Our question: which of 9 crystals that contain oxygen has a formation energy of -2.25 eV/atom, within 0.06 eV/atom? We calculate the formation energy for one candidate at a time, with PBE+D4 in VASP 6.6.1. The table below lists the volume per atom for each candidate. These values come from earlier calculations.

\begin{tabular}{lrr}
\hline
candidate & structure & volume per atom (Å³) \\
\hline
BiClO & P4/nmm & 18.614 \\
NaAuO & Cmme & 18.675 \\
AgAuO & Cmme & 17.525 \\
Li2MgO2 & P-3m1 & 8.550 \\
NaSr3SbO6 & R-3c & 14.727 \\
NaSr3BiO6 & R-3c & 15.549 \\
Na6Te2ClO8F & Fm-3m & 17.442 \\
MgH2O2 & P-3m1 & 7.998 \\
MgZnH4O4 & C2/m & 8.033 \\
\hline
\end{tabular}

Among crystals that contain oxygen, a larger volume per atom mostly goes with a higher formation energy. This guides our choice.

We begin with BiClO. Its calculated formation energy is -1.43 eV/atom. Too high, so the next pick has a smaller volume per atom. That is NaSr3SbO6, at 14.727 Å³, and it comes out at -2.45 eV/atom. From a straight line through the last two results, we expect the target near a volume per atom of 15.489 Å³. Among those left, NaSr3BiO6 is nearest, with 15.549 Å³. There we get -2.22 eV/atom. That is our crystal. In total we made three runs.